We want the biaxial strain in the (001) plane at which Ba4Zn2Bi2AsP (Cm) has a mean nearest-neighbour distance of 2.931 Å. A tolerance of 0.002 Å is allowed. The runs use PET-OMat-S+D3(BJ) in UPET 0.3.1. The available settings are -1.5, 0, +1.5 and +3 %. No other values can be run.

The first run is at 0 %. It gives 2.915 Å.

We try +1.5 % next, because the value is too low and stretching a crystal usually moves its atoms apart. The run gives 2.927 Å.

The direction is right, so we keep going. At +3 %, the result is 2.937 Å.

The neighbours +1.5 % and +3 % enclose the target of 2.931 Å. Still, neither result is within the tolerance. The best available setting is +1.5 %, with 2.927 Å. A linear estimate places the target at roughly +2.1 %.